Finding the thickness of a film with (110) faces at which InAlN2 (I-42d) reaches a target mean nearest-neighbour distance

Task: find the thickness of a film with (110) faces that gave InAlN2 (I-42d) a mean nearest-neighbour distance of 1.9220 Å, to within 0.0020 Å. The calculations were done with PBEsol in VASP 6.6.1. Only 5, 6.6, 8.3 and 10 Å were open to calculation, so the answer had to be chosen from among these values.

At 6.6 Å, the first calculation gave 1.9019 Å. Too low, but one run alone did not reveal which way to move. A run at 10 Å followed and gave 1.9216 Å. This was within the tolerance of the target, and the search ended after two runs.